# A search among crystals of 5 elements for a given effective hole mass

We searched among 10 crystals of 5 elements for one with an effective hole mass of 2.48 mₑ, within 0.04 mₑ, calculating the effective hole mass with PBE in GPAW 26.7.0 for one candidate at a time. All calculations were performed on structures that had previously been relaxed with LDA.

Earlier calculations provide the band gap for each candidate, and these values are collected in the following table.

```
candidate       structure  band gap (eV)
Zn5CdTeSe3S2           Cm           0.86
Zn8Cd2TeSe4S5          Pm           1.07
ScAl6Ga3In2P12         P1           1.59
Zn8Cd2Te5Se4S          Pm           0.60
Zn5CdTe2Se3S           Cm           1.04
ZrTiSn2S2O4          I4mm           0.48
NaLiTaNbO6             R3           3.28
Zn8Cd2Te3Se4S3         Pm           0.75
ZrTiCd2S2O4          I4mm           0.86
Ba2SrCaTi4O12        Imm2           2.07
```

For crystals of 5 elements, a larger band gap has mostly been found alongside a larger effective hole mass in earlier results, which informed the order in which candidates were examined.

The search started with Zn8Cd2Te3Se4S3, whose effective hole mass comes out as 0.38 mₑ.

The value falls short of the target, and we therefore selected NaLiTaNbO6, whose band gap of 3.28 eV is larger. Its calculation gives 2.48 mₑ.

With agreement within the tolerance, this crystal is the one sought, found after two runs.